## Finding a crystal with a chosen mean nearest-neighbour distance among crystals of space group P3m1

We search 9 crystals of space group P3m1 for a mean nearest-neighbour distance of 2.508 Å, within 0.010 Å, calculating one candidate at a time with PET-OMat-S+D3(BJ) in UPET. We start with what we have, the mean atomic mass of every candidate:

| candidate | mean atomic mass (u) |
|---|---|
| Zn2SeS | 60.4 |
| Al4SeS3 | 35.4 |
| MgS | 28.2 |
| Ga3InTeSe3 | 86.1 |
| AlGa2As3 | 65.2 |
| W2Te3Se | 138.2 |
| CaMg2BiAs | 74.5 |
| Mo4Te2Se3S3 | 81.0 |
| TiSnSe2S2 | 64.8 |

For crystals of space group P3m1, earlier results tell us something useful: when the mean atomic mass is higher, the mean nearest-neighbour distance is mostly larger too. So we let the mean atomic mass steer the search.

The first candidate is Zn2SeS, which gives 2.361 Å. The result is below the target, so we go for a higher mean atomic mass. With Ga3InTeSe3, at 86.1 u, we get 2.549 Å. We take a linear estimate through the last two results: a mean atomic mass of about 80.5 u. The best match left is Mo4Te2Se3S3, at 81.0 u, which gives 2.509 Å. This crystal meets 2.508 Å, and we need to look no further.